Out of 11 crystals of space group P4/m, we want the one with a mean nearest-neighbour distance of 2.15 Å, give or take 0.01 Å. Each candidate gets its own MACE-MPA-0+D3(BJ) run in MACE.

Here's the mean atomic mass of each candidate. That part is known already.

| candidate | mean atomic mass (u) |
|---|---|
| Li2TaPO6 | 32.18 |
| Na2TaNbO6 | 41.58 |
| Sr4Zr3HfO12 | 49.73 |
| Sr4ZrHf3O12 | 58.46 |
| Sr2HfPbO6 | 65.69 |
| Sr2ZrSnO6 | 48.12 |
| Sr2HfTiO6 | 49.76 |
| Sr2HfSnO6 | 56.84 |
| Sr2ZrHfO6 | 54.09 |
| Sr4ZrHf2TiO12 | 51.93 |
| Sr2ZrTiO6 | 41.03 |

Here is a useful trend. Among crystals of space group P4/m, when the mean atomic mass is higher, the mean nearest-neighbour distance is mostly larger too. Earlier results show this. We follow it.

Let's begin with Sr2HfSnO6. We get 2.18 Å.

The value is too high, so we move to a lower mean atomic mass. We take Sr2ZrHfO6 (54.09 u) and get 2.19 Å.

The result for Sr2ZrHfO6 moved away from the target. That goes against the rule of thumb. So the mean atomic mass isn't all that counts. We keep going. Since the value is too high, Sr2HfTiO6 follows. Its mean atomic mass of 49.76 u is lower. The calculation gives 2.12 Å.

A linear estimate from the last two results says: mean atomic mass near 51.62 u. The nearest candidate left is Sr4ZrHf2TiO12, with 51.93 u. Result: 2.15 Å.

That is within the tolerance of the target. So we have found it, after four runs.